Using PBEsol in VASP 6.6.1, we calculate the formation energy of candidates from a set of 11 crystals of space group P-3m1, one at a time, until one lies within 0.09 eV/atom of -0.40 eV/atom.

For each candidate, the mean nearest-neighbour distance is known from previous calculations:

| candidate | mean nearest-neighbour distance (Å) |
|---|---|
| HfSn2O6 | 2.175 |
| MgZn2Se3 | 2.653 |
| PtSb2 | 2.677 |
| Ag8O3F | 2.304 |
| Sr3Hf2PbO9 | 2.221 |
| TaVC | 2.099 |
| AuSn2Sb | 2.902 |
| Cs3P2Cl9 | 2.593 |
| Al3NiRu2 | 2.517 |
| Sn2PbS3 | 2.886 |
| FeNiTe2 | 2.578 |

Earlier results for crystals of space group P-3m1 show that those with a larger mean nearest-neighbour distance mostly have a higher formation energy. We use this to guide the choice. We start with HfSn2O6, which gives -2.24 eV/atom. Too low. We pick PtSb2, whose mean nearest-neighbour distance is larger at 2.677 Å, and obtain -0.35 eV/atom. This is the one we were looking for, found after two runs.